I looked for the share of S replaced by Se that gives HgS (zinc blende) a density of 7.57 g/cm³, allowing 0.02 g/cm³ either way. The calculations use PBE in ABINIT 10.8.3. The available runs cover 0, 25, 50, 75 and 100 % and nothing in between.

I start at 75 % and get 7.50 g/cm³. The result lies below the target. I do not yet know which way to go, so I try 50 %, which gives 7.41 g/cm³.

By a linear estimate from the last two runs, the target lies near 94 %. I run the closest available setting, 100 %, and get 7.58 g/cm³. That is within the tolerance, so I ended the search here after three runs.